Finding the biaxial strain in its plane at which the film height of ScGeBiTe4 (single layer) is 10.53 Å, within 0.01 Å, took several PBEsol calculations in GPAW, which I describe below. Runs are possible only at 0, +0.5, +1 and +1.5 %, so that is the set of settings to choose from.

I started at +1 % and got 10.48 Å. This was below the target, but with only one run I could not tell which direction to take, so I tried +1.5 % next and got 10.43 Å. Drawing a straight line through the last two results puts the target at roughly +0.50 %. The closest setting I could use was +0.5 %, and there the result was 10.53 Å. Since this lies within the tolerance, the search was complete after three runs.